## Locating a crystal with a given volume per atom among crystals that contain palladium

Using UPET with PET-OMat-S, we calculate the volume per atom of 9 crystals that contain palladium, one at a time, looking for a value of 15.338 Å³ within 0.100 Å³. The table below lists the mean atomic mass of each candidate, which is already known.

| candidate | structure | mean atomic mass (u) |
|---|---|---|
| Zr4Pd3PtSi2Ge2 | Pm | 90.1 |
| Fe9NiPdPt | Pm | 71.9 |
| NiPd2PtSi2 | P-4m2 | 87.1 |
| CaCoPdP2 | I-4m2 | 53.5 |
| Co2PdRuSi8 | R3m | 45.8 |
| MnFeNi3Pd3 | P4mm | 75.8 |
| Ni5PdC2 | C2 | 53.0 |
| Co3Pd | R-3m | 70.8 |
| Fe2CoNi3Pd2 | Pmm2 | 69.9 |

Previous work on crystals that contain palladium shows that a higher mean atomic mass mostly comes with a larger volume per atom, which gives us a sensible order in which to try the candidates.

1. The first candidate is Fe2CoNi3Pd2, whose volume per atom comes out at 12.286 Å³.
2. To bring the value up, we pick a crystal with a higher mean atomic mass: Zr4Pd3PtSi2Ge2, at 90.1 u. This gives 16.981 Å³.
3. The last two results, joined by a straight line, point to a mean atomic mass near 83.0 u. We therefore try NiPd2PtSi2 (87.1 u), the nearest remaining candidate, and obtain 14.963 Å³.

After three runs, the search stops without a match. Judging by the results so far and the rule that guided the search, the crystal we want should have a mean atomic mass between 87.1 u and 90.1 u, but none of the untried candidates falls in that range. The closest result was that of NiPd2PtSi2, at 14.963 Å³.